### Finding the strain along [11-20] under uniaxial stress at which W3SnSe3S5 (P3m1) reaches a target density

We want the strain along [11-20] under uniaxial stress at which W3SnSe3S5 (P3m1) has a density of 7.76 g/cm³. A tolerance of 0.01 g/cm³ is allowed. The runs use PBE+D3(BJ) in GPAW. Only -4.5, -3, -1.5 and 0 % can be used as settings.

First run: 0 %. Result: 7.64 g/cm³.

We try -3 % next, because the value is too low and stretching a crystal usually lowers its density. The run gives 7.76 g/cm³. This meets the target of 7.76 g/cm³. The search took two runs.